Goal: a maximum zone-centre phonon frequency without LO shift of 453.40 cm⁻¹, within 20.00 cm⁻¹. Candidates: 12 crystals of four elements. Method: SevenNet-0 in SevenNet, one candidate per run.

Each candidate has a known mean nearest-neighbour distance from earlier calculations. See the table.

| candidate | mean nearest-neighbour distance (Å) |
|---|---|
| Ca2ZrTaO6 (P4/mmm) | 2.19 |
| InBPN (P3m1) | 1.81 |
| La3Fe4Os4B6 (Fmm2) | 2.27 |
| Ca2MgPN (P4/mmm) | 2.42 |
| YTaPb2O6 (P4/mmm) | 2.21 |
| AlB4Sb4N (R3m) | 2.08 |
| K2Sr2Si2O7 (P-3) | 1.91 |
| AlRuBi2O6 (P4/mmm) | 2.08 |
| Sr3Hf2NbO9 (P4/mmm) | 2.23 |
| TaWCN (P-6m2) | 2.21 |
| NiPdSiGe (P4mm) | 2.49 |
| Hf2SiSnO8 (Pmmm) | 1.97 |

We choose by mean nearest-neighbour distance. For crystals of four elements, a larger mean nearest-neighbour distance has mostly gone with a lower maximum zone-centre phonon frequency without LO shift.

NiPdSiGe is calculated first. Its maximum zone-centre phonon frequency without LO shift is 277.66 cm⁻¹. That is too low. So a crystal with a smaller mean nearest-neighbour distance is next: La3Fe4Os4B6, with 2.27 Å. It gives 603.71 cm⁻¹. A straight line through the last two results puts the target at a mean nearest-neighbour distance of about 2.37 Å. Of those left, Ca2MgPN comes nearest, with 2.42 Å. It gives 449.86 cm⁻¹. This crystal matches the target. The search ends.